The aim is to find the shear strain between [100] and [010] at which TiCoSi (Pnma) has a mean nearest-neighbour distance of 2.3628 Å, within 0.0009 Å. Each run is a PBEsol calculation in VASP 6.6.1. Only the settings 0, +1.2, +2.4 and +3.6 % are available for runs.

The first run, at 0 %, gives 2.3693 Å. Because the first run sat at the edge of the range and its value was too high, the search can only move in one direction. +2.4 % is next and yields 2.3573 Å.

From the last two runs, a linear estimate gives roughly +1.3 %. The closest setting that can be used is +1.2 %. It yields 2.3633 Å. With 2.3633 Å at +1.2 %, the target is met after three runs.